### Finding the pressure that gives ThFe2 (cubic Laves) the wanted net spin moment per atom

Which pressure gives ThFe2 (cubic Laves) a net spin moment per atom of 1.02 μB, within 0.01 μB? Calculations with LDA in VASP 6.6.1 will tell us. These calculations start from structures relaxed earlier with another method, namely r2SCAN. Before guessing, remember that the setting can only be 0, 3, 6, 9 and 12 GPa, because those are the runs we are able to do.

At 6 GPa, the first calculation comes out at 0.92 μB. Since the value is below the target and one run doesn't show the direction, we add a second run at 12 GPa, which gives 0.81 μB.

A straight line through the last two runs hits the target at about 0.5 GPa. The nearest available setting is 0 GPa, and there we get 1.02 μB. Here the result is inside the tolerance, and the search is done after three runs.